**Adjustment of strain along [001] under uniaxial stress toward a set density for PbTe (rock salt)**

This search sought the strain along [001] under uniaxial stress giving PbTe (rock salt) a density of 8.368 g/cm³, within 0.020 g/cm³. All runs used PBEsol with VASP 6.6.1. Runs were possible only at -1.2, 0, +1.2 and +2.4 %.

A first calculation at 0 % returned 8.317 g/cm³. It is known that stretching a crystal usually lowers its density. Because the current value was too low, -1.2 % was chosen next. It gave 8.412 g/cm³. Between -1.2 % and 0 %, adjacent among the available settings, the result passed through 8.368 g/cm³. Neither run was within the tolerance, however. The best was -1.2 % (8.412 g/cm³). Linear interpolation placed the target at roughly -0.6 %.